The question here is which of 10 crystals of three elements has an effective hole mass of 0.134 mₑ to within 0.030 mₑ. We calculate the effective hole mass candidate by candidate with r2SCAN+D3(BJ), using VASP. The band gap of each candidate is known from earlier calculations and is listed below.

| candidate | structure | band gap (eV) |
|---|---|---|
| Al2PN | Pmc2_1 | 1.01 |
| HfSn4Se10 | P-3m1 | 0.84 |
| AlIn7Te8 | Cm | 0.71 |
| ScB6N7 | Fmm2 | 2.09 |
| ZrHf2Se6 | C2/m | 0.72 |
| AlIn2Se3 | P1 | 1.40 |
| CuAs2O4 | P4_2/mbc | 1.56 |
| Al3In2Sb5 | R3m | 1.09 |
| Al4SbAs3 | P-43m | 1.07 |
| W3MoS8 | R3m | 1.10 |

Among crystals of three elements, a larger band gap has mostly gone together with a larger effective hole mass in earlier results. This trend guides which candidate we try next. First in line is AlIn2Se3. Its effective hole mass is 0.326 mₑ. To bring the result down, we pick a crystal with a smaller band gap, namely Al3In2Sb5 (1.09 eV), and obtain 0.152 mₑ. This meets the target of 0.134 mₑ within the tolerance, so the search ends with this crystal.